At what pressure does the mean nearest-neighbour distance of Zr8Mo4CN3 (P-3m1) come to 2.393 Å, within 0.003 Å? Calculations with PBEsol in the unnamed plane-wave code will settle this. The calculations are limited to a fixed set of settings, namely 0, 4, 8 and 16 GPa, and no values in between are available.

Starting at 0 GPa, we find 2.426 Å.

The value so far is too high. Since pressure usually brings the atoms closer together, the next setting should lie on the side this indicates, and so we take 8 GPa, which gives 2.395 Å.

This is within the tolerance, and the search is complete after two runs.